The task is to find the biaxial strain in the (001) plane at which FeNi (P4/mmm) has a maximum zone-centre phonon frequency without LO shift of 288.5 cm⁻¹, to within 1.0 cm⁻¹, using calculations with PET-OMat-S in UPET 0.3.1. For this task, the runs have been set up at -4.5, -3, -1.5 and 0 % and at no other settings.

A first run at 0 % gives a value of 283.4 cm⁻¹. Run one took an extreme setting and fell short. Settings on one side are all that is left. Trying -1.5 % gives 288.6 cm⁻¹. This lies within the tolerance of the target, so the search ends here. Interpolated between the runs, the setting for exactly 288.5 cm⁻¹ comes out at around -1.47 %.